The goal is a crystal with a c-axis product of resistivity and mean free path of 35.64 ×10⁻¹⁶ Ω m², within 2.00 ×10⁻¹⁶ Ω m², from among 15 crystals of space group P4/nmm that contain germanium. Each candidate is computed separately using r2SCAN in the unnamed plane-wave code.

Earlier calculations provide the following volume per atom for the candidates.

```json
[
  {"candidate": "TiVGe", "volume per atom (Å³)": 14.951},
  {"candidate": "TiGeSb", "volume per atom (Å³)": 18.810},
  {"candidate": "NiIrGe", "volume per atom (Å³)": 13.155},
  {"candidate": "TiRuGe", "volume per atom (Å³)": 16.116},
  {"candidate": "TaVGe", "volume per atom (Å³)": 15.155},
  {"candidate": "ZrTiGe", "volume per atom (Å³)": 18.476},
  {"candidate": "MoSiGe", "volume per atom (Å³)": 14.206},
  {"candidate": "YTiGe", "volume per atom (Å³)": 21.000},
  {"candidate": "NbGeSb", "volume per atom (Å³)": 19.123},
  {"candidate": "ZrGeSb", "volume per atom (Å³)": 21.189},
  {"candidate": "NaZnGe", "volume per atom (Å³)": 20.110},
  {"candidate": "NiRuGe", "volume per atom (Å³)": 13.131},
  {"candidate": "TaSiGe", "volume per atom (Å³)": 15.306},
  {"candidate": "RuSiGe", "volume per atom (Å³)": 15.137},
  {"candidate": "WSiGe", "volume per atom (Å³)": 14.240}
]
```

In earlier results for crystals of space group P4/nmm that contain germanium, the volume per atom and the c-axis product of resistivity and mean free path mostly rise together: a larger volume per atom comes with a larger c-axis product of resistivity and mean free path. The search uses this.

The search starts with TiRuGe, which gives 26.81 ×10⁻¹⁶ Ω m².

Since the value is too low, the search moves to a larger volume per atom. ZrTiGe, with 18.476 Å³, gives 20.88 ×10⁻¹⁶ Ω m².

The result for ZrTiGe moved away from the target, against the rule of thumb. The volume per atom is evidently not all that counts. The search continues. To raise the value, a candidate with a larger volume per atom is taken: YTiGe, at 21.000 Å³. The result is 36.52 ×10⁻¹⁶ Ω m².

The result matches the target of 35.64 ×10⁻¹⁶ Ω m² within the tolerance. This crystal is the one looked for.